## Search for the share of Al replaced by Sn that gives Al5GaN6 (Cm) the wanted lattice parameter a

Here the question is at what share of Al replaced by Sn the lattice parameter a of Al5GaN6 (Cm) comes to 11.46 Å within 0.02 Å, and it is answered by LDA calculations run in VASP. Only the settings 0, 6.67, 10 and 20 % were accessible in the calculations.

Starting at 20 %, the calculation yields 11.69 Å.

The first run was made at one end of the available range, and its result was too high. Only settings on one side of it therefore remain, and the next run uses 6.67 %, which gives 11.46 Å.

Since this is within the tolerance, no further runs are needed, and the search is complete after two runs.